The aim is to find, among 13 crystals that contain tin, a crystal whose effective hole mass is within 0.100 mₑ of 3.386 mₑ. Each candidate is calculated in turn with PBEsol in CP2K. The band gap of each candidate, known from earlier calculations, is listed below.

```
candidate           band gap (eV)
Mg2GeSnAs4 (I-4)              0.4
SiGeSn2O8 (Pm)                0.9
Si3Sn2C5 (R3m)                0.7
ZrHfGeSnO8 (Pm)               1.7
Si3SnO8 (C2)                  3.5
ZnGa2SnN4 (I-42m)             0.6
ZrSnPb2O6 (P4mm)              2.2
SnSbClO2 (Cmcm)               1.3
Ge3Sn2TeSe2S2 (Cm)            0.4
MgHfZnSnO6 (R3)               2.8
SnPbCl2O (Pmmn)               1.6
Rb2SnPbCl6 (P4/m)             1.6
SiGe2SnO8 (P-1)               1.2
```

Since earlier results for crystals that contain tin show that a larger band gap mostly goes with a larger effective hole mass, the choice follows this trend.

The search begins with Ge3Sn2TeSe2S2, with an effective hole mass of 0.145 mₑ.

The value falls short of the target, so Si3SnO8, with a larger band gap of 3.5 eV, comes next and gives 3.413 mₑ.

This is the crystal sought, and the search ends.